## Finding a given band gap within crystals of three elements

The aim is to find, among 13 crystals of three elements, one with a band gap of 0.73 eV, within 0.10 eV. Candidates are calculated one by one with r2SCAN+D3(BJ) in the unnamed code.

Earlier calculations provide these mean nearest-neighbour distances for the candidates:

\begin{tabular}{lrr}
\hline
candidate & structure & mean nearest-neighbour distance (Å) \\
\hline
Zn3BeSe4 & P-43m & 2.32 \\
ZrMoN2 & P-3m1 & 2.22 \\
H2C7S6 & P-1 & 1.44 \\
Ta2CuRu & P4mm & 2.64 \\
LiTaO2 & P6\_3/mmc & 2.10 \\
TiTaSe4 & P-6m2 & 2.58 \\
H3C4S & P2\_1/c & 1.20 \\
TaBr3O & C2/m & 2.34 \\
Sc2Zr2O7 & Fd-3m & 2.10 \\
HfTi2Se6 & P-31m & 2.57 \\
ScInN2 & R-3m & 2.26 \\
MgAl2O4 & spinel & 1.92 \\
Bi4Te3S3 & P2/m & 2.85 \\
\hline
\end{tabular}

In earlier results for crystals of three elements, those with a larger mean nearest-neighbour distance mostly have a smaller band gap. The choice of candidate follows this trend. For HfTi2Se6, the first candidate, the band gap comes out as 0.00 eV. Too low, so the search moves to a smaller mean nearest-neighbour distance and takes Zn3BeSe4 (2.32 Å), which yields 2.56 eV. This is too high, so the next candidate has a larger mean nearest-neighbour distance: TaBr3O, at 2.34 Å. It gives 2.12 eV. After three runs, the search stops without a result. The results and the search rule place the wanted mean nearest-neighbour distance between 2.34 Å and 2.57 Å. None of the untried candidates lies in this interval. The nearest value came from HfTi2Se6: 0.00 eV.